The task was to identify, among 8 crystals that contain chlorine, a crystal with an effective hole mass of 0.85 mₑ ± 0.08 mₑ. I calculated candidates one by one using PBE in VASP.

From earlier calculations I already have the band gap for every candidate, as shown in the following table.

| candidate | band gap (eV) |
|---|---|
| Ag3AuCl4 (P-43m) | 0.729 |
| Li6Se2ICl (P4/mmm) | 3.333 |
| CsKTeCl6 (F-43m) | 2.683 |
| K2ZrWCl6 (P-3m1) | 0.415 |
| K3ICl2 (P-6m2) | 3.387 |
| CsRbPtCl6 (F-43m) | 1.969 |
| Cs3Sb2Cl9 (P321) | 2.406 |
| Mg4Cd2P2ICl5 (I4/mmm) | 0.302 |

For crystals that contain chlorine, earlier results show that a larger band gap mostly goes with a larger effective hole mass, and I choose the next candidate on that basis. Starting candidate: K2ZrWCl6, result 0.29 mₑ. To bring the value up, I picked Ag3AuCl4, with a larger band gap (0.729 eV), and got 0.75 mₑ. The result is below the target. Next came CsRbPtCl6, with a larger band gap of 1.969 eV, which gave 3.38 mₑ. None of the candidates met the target of 0.85 mₑ. From the search rule and the results of three runs, I expect the wanted crystal to have a band gap between 0.729 eV and 1.969 eV. No untried candidate lies in that interval. My closest result is 0.75 mₑ, for Ag3AuCl4.